**Searching crystals that contain tellurium for a chosen effective hole mass**

In this example, the question is which of 9 crystals that contain tellurium has an effective hole mass of 0.230 mₑ, within 0.010 mₑ. We calculate the effective hole mass for one candidate at a time, using PBEsol in VASP 6.6.1. From earlier calculations we already know the band gap of each candidate. The table lists them.

```
candidate   structure  band gap (eV)
ZnIn2Te3Se         Cm           0.55
PbTe        rock salt           0.65
Ca2GaAgTe4      I-42m           1.19
Cd4Te3Se        P-4m2           0.52
Mg3CdTe4           Pm           1.79
Zn4Te3S            Cc           0.87
Ba2InSbTe5     Cmc2_1           0.55
Ga2Te5           I4/m           0.73
Ge5Te3S2           Cm           0.42
```

Here a trend helps: among crystals that contain tellurium, a larger band gap mostly goes with a larger effective hole mass, according to earlier results. This guides which candidate to try next.

1. The first candidate is Mg3CdTe4, and its effective hole mass comes out as 0.415 mₑ.
2. Because the result is too high, we choose Zn4Te3S, whose band gap of 0.87 eV is smaller. Its result is 0.232 mₑ.

That value is close enough to the target of 0.230 mₑ, and this crystal is the one the search was after. It took two runs.